This search looks through 11 crystals of space group P4/nmm for a longitudinal speed of sound of 3.289 km/s, within 0.060 km/s. I ran PBEsol calculations in GPAW 26.7.0 for one candidate after another. Earlier calculations provide the mean nearest-neighbour distance for all candidates. I list them here.

```
candidate  mean nearest-neighbour distance (Å)
RbMgSb                                  3.1715
RbLiSe                                  2.9047
NaMnAs                                  2.6640
NaLiTe                                  2.9032
KMgSb                                   3.1330
CsMgSb                                  3.2093
CsKS                                    3.1983
LiBeSb                                  2.6316
RbKS                                    3.1352
CaLiSb                                  2.9385
SrMgSi                                  2.9543
```

To choose among the candidates, I rely on earlier results for crystals of space group P4/nmm, which show that those with a larger mean nearest-neighbour distance mostly have a lower longitudinal speed of sound.

My first calculation was for SrMgSi. It gave 5.383 km/s. The result is above the target. Next came CsMgSb, with a larger mean nearest-neighbour distance of 3.2093 Å, which gave 2.892 km/s. Linear estimate: mean nearest-neighbour distance of about 3.1687 Å. Nearest remaining candidate: RbMgSb, 3.1715 Å. Result: 3.270 km/s. This crystal is the one I was looking for.